**Setting the density of Ti2Si3Ge (P2/c) by varying the biaxial strain in the (001) plane**

The aim is a density of 4.843 g/cm³ for Ti2Si3Ge (P2/c), within 0.020 g/cm³. The biaxial strain in the (001) plane required is searched for with PET-OMat-S in UPET. Calculations are available for -2, -1, 0, +1 and +2 % only.

A first run at 0 % gives 4.772 g/cm³.

It is known that stretching a crystal usually lowers its density. As the current value is too low, -2 % is run next and gives 4.929 g/cm³.

From the last two runs, a straight line suggests about -0.9 %. The closest setting available is -1 %, which yields 4.850 g/cm³.

The target is thus met within the tolerance after three runs.